Among 10 crystals of space group P4mm that contain silver, one with a maximum zone-centre phonon frequency without LO shift of 302.32 cm⁻¹, within 5.00 cm⁻¹, is wanted. The calculations are done with PBEsol in the unnamed plane-wave code, candidate by candidate.

From earlier calculations, the candidates have the following values of bulk modulus.

```
candidate,bulk modulus (GPa)
CuAgIrRu,215
ZrAlCuAg,124
AlCu2Ag,135
LaAg2BiSe2O2,79
TiCoAg2,136
Al3NiAgIr,158
TiCuAgRu,170
TiAlAg2,121
TiAlNiAg,136
Ti2CuAg,140
```

Among crystals of space group P4mm that contain silver, earlier results suggest that the maximum zone-centre phonon frequency without LO shift is mostly lower when the bulk modulus is higher. The search makes use of this trend.

The search starts with CuAgIrRu, which gives 253.43 cm⁻¹.

That is too low. Moving to a lower bulk modulus, we take TiCuAgRu, whose bulk modulus is 170 GPa. Its result is 274.85 cm⁻¹.

From a linear estimate, a bulk modulus of about 112 GPa should hit the target. Of the remaining crystals, TiAlAg2 is closest at 121 GPa, and its result is 303.89 cm⁻¹.

This crystal is the one we were looking for, so the search ends after three runs.